At which biaxial strain in the (001) plane does the density of Li4GeO4 (P-1) come to 2.993 g/cm³, within 0.007 g/cm³? This is determined here by calculations with rigid-ion Morse, carried out in LAMMPS. Runs can be performed at -2, -1, 0, +1 and +2 %, and at no settings in between.

A first calculation at 0 % returns 2.954 g/cm³. At this point the result is too low. It is known that stretching a crystal usually lowers its density. This points the search toward -1 %, where the value is 2.989 g/cm³. The result lies within the tolerance, and the search is complete after two runs.